**Search among crystals that contain fluorine for a target minimum direct gap**

Which of 11 crystals that contain fluorine has a minimum direct gap of 10.233 eV, within 0.300 eV? I calculated the minimum direct gap with GLLB-SC in GPAW 26.7.0, one candidate at a time. For the structures I relied on a prior relaxation with r2SCAN.

The table below gives the known mean atomic mass of every candidate.

| candidate | structure | mean atomic mass (u) |
|---|---|---|
| InF3 | R-3c | 43.0 |
| CdF2 | fluorite | 50.1 |
| BiF3 | Fm-3m | 66.5 |
| SnPbI2F2 | P4mm | 103.0 |
| K2GeF6 | Fm-3m | 29.4 |
| AlF3 | R-3c | 21.0 |
| K2SiF6 | Fm-3m | 24.5 |
| K2PbF6 | Fm-3m | 44.4 |
| SrF2 | P-62m | 41.9 |
| Cs2TiF6 | P-3m1 | 47.5 |
| K2SnF6 | Fm-3m | 34.5 |

For crystals that contain fluorine, earlier results indicate that a higher mean atomic mass mostly goes with a smaller value of minimum direct gap, and I chose the candidates with this in mind.

I started with K2GeF6, which gives 10.913 eV. Since the result is too high, the next candidate has a higher mean atomic mass. I chose K2SnF6 (34.5 u), which gives 10.169 eV. So this is the crystal that the search was meant to find, reached after two runs.